Density of LiInBi8Te14 (P2/m) as a function of share of Bi replaced by Sb

Goal: find the share of Bi replaced by Sb at which the density of LiInBi8Te14 (P2/m) reaches 6.88 g/cm³, within 0.09 g/cm³. Calculations with PBE+D3(BJ) in VASP 6.6.1 are used to answer this. Available settings for the runs: 0, 12.5, 50 and 87.5 %, and no others.

Run 1, at 87.5 %, comes out at 6.69 g/cm³. With the starting run at the edge of the range and its value too low, all remaining candidates lie on one side. Result for 50 %: 7.12 g/cm³. Closing this search with no hit. Best result is 6.69 g/cm³ from 87.5 %. The target, 6.88 g/cm³, falls between the results for the adjacent settings 50 % and 87.5 %, and a straight line between them would reach it near 71 %.